### Picking one of the crystals of space group P-4m2 by its bulk modulus

Among 12 crystals of space group P-4m2, I looked for one with a bulk modulus of 104.6 GPa to within 5.0 GPa. The calculations were done with PET-OMat-S in UPET, one candidate at a time.

We already have the mean nearest-neighbour distance of each candidate from earlier calculations. I have listed them here:

```
candidate,mean nearest-neighbour distance (Å)
CdCuO2,2.043
HfVRu2O8,1.980
MgHgSe2,2.641
SiGe3,2.448
In6Sb5P,2.811
Mn3FeNi3Pt,2.535
Y2MnFePb2,2.943
In6Sb5N,2.727
In6Sb5As,2.831
Zr3WO8,2.116
Y2AgAuSb4,3.026
LiAgPbN2,2.284
```

In earlier results for crystals of space group P-4m2, the ones with a larger mean nearest-neighbour distance were mostly the ones whose bulk modulus was lower, and that guided the order of the search.

Starting with HfVRu2O8, the result was 167.6 GPa. That is too high, so the next candidate has a larger mean nearest-neighbour distance: SiGe3, with 2.448 Å. It gave 63.9 GPa. A straight line through the last two results puts the target at a mean nearest-neighbour distance of about 2.264 Å. Of the candidates left, LiAgPbN2 comes nearest, at 2.284 Å, and it gave 69.6 GPa. Since the result is below the target, I moved to a smaller mean nearest-neighbour distance and took CdCuO2 (2.043 Å), which gave 106.7 GPa. Since that is close enough to 104.6 GPa, this crystal is the one the search was meant to find, and the search ends after four runs.